The aim is to find the strain along [110] under uniaxial stress at which the uniaxial stress of HfTiN2 (P4/mmm) comes to -10.30 GPa, within 1.00 GPa, using PBEsol calculations in VASP. Calculations can be carried out only at the following settings: -1.6, -0.8, +0.8 and +1.6 %.

A first run at +1.6 % yields 9.03 GPa. At this stage the value is too high. Given that more stretching needs more tensile stress, -0.8 % is the setting to try next, and it gives -5.14 GPa. Using a straight line through the last two runs, the estimate is about -1.67 %. The nearest setting, -1.6 %, yields -10.72 GPa. Here the result falls within the tolerance, which concludes the search.